For WMoTe4 (single layer), the biaxial strain in its plane is varied until the mean nearest-neighbour distance comes within 0.001 Å of 2.712 Å, with each setting calculated in GPAW at the PBEsol level. Runs are possible at the following settings only: 0, +0.8, +1.6 and +2.4 %.

The initial setting is 0 %, for which the calculation gives 2.702 Å. Because stretching a crystal usually moves its atoms apart and the current value is too low, +1.6 % is chosen for the next run. It yields 2.712 Å. The search therefore ends, the target of 2.712 Å having been reached within the tolerance after two runs.